**The thickness of a film with (001) faces at which Na2S (Pnma) reaches a chosen surface energy**

Using PBEsol in VASP 6.6.1, I searched for the thickness of a film with (001) faces at which the surface energy of Na2S (Pnma) equals 0.399 J/m², within a tolerance of 0.004 J/m². Runs are possible only at the following settings: 4.2, 8.3, 12.5 and 16.6 Å.

At 12.5 Å, the first calculation gave 0.412 J/m². Since the value was too high and the direction was not yet known, I made a second run at 4.2 Å, obtaining 0.327 J/m². The target therefore lies between the results at 4.2 Å and 12.5 Å, so the next run was at 8.3 Å, between the two. It gave 0.401 J/m². With this result the target is met within the tolerance, after three runs.